# Searching crystals of space group C2/m that contain selenium for a target density of states near the Fermi level

Among 11 crystals of space group C2/m that contain selenium, one is sought whose density of states near the Fermi level is 0.383 states/eV per atom within 0.010 states/eV per atom. Calculations with LDA in GPAW are run on one candidate after another. The crystal structures were relaxed beforehand with rev-vdW-DF2. The table below gives the mean atomic mass of each candidate, which is known beforehand.

| candidate | mean atomic mass (u) |
|---|---|
| MoSn2Se6 | 90 |
| Ge2Sn2Se3S3 | 72 |
| SiSeBr2 | 67 |
| Ge2Pb2Se3S3 | 89 |
| Ba2Ge2Se3S3 | 75 |
| MnPSe3 | 65 |
| Zn2TeSe | 84 |
| CrPSe3 | 64 |
| WSn2Se6 | 99 |
| SiSeI2 | 90 |
| TiSn2Se6 | 84 |

In earlier results for crystals of space group C2/m that contain selenium, the density of states near the Fermi level was mostly higher where the mean atomic mass was higher. This helps decide which candidate to try.

1. We start with MnPSe3 and get 0.409 states/eV per atom.
2. The last result sits above the target. Next comes CrPSe3, with its lower mean atomic mass of 64 u, and it gives 0.380 states/eV per atom.

That matches 0.383 states/eV per atom within the tolerance, so this is our crystal.